At which share of Se replaced by Te does the band gap of Ga2SeS (single layer) come to 2.518 eV, within 0.020 eV? This was determined from HSE06 calculations in VASP. Geometries were taken from a previous relaxation with r2SCAN. Apart from 0, 25, 50, 75 and 100 %, no settings are accessible to the runs.

Starting at 75 %, the result is 2.575 eV. Because the value lies above the target and the direction is unknown after one run, a run at 50 % followed. It gives 2.750 eV. The last step went the wrong way, so 100 %, on the other side, is tried next. It gives 2.529 eV. With this, the tolerance is satisfied and the search was stopped.

All runs described above are listed below in the order in which they were carried out.

```
share replaced (%)  band gap (eV)
75                          2.575
50                          2.750
100                         2.529
```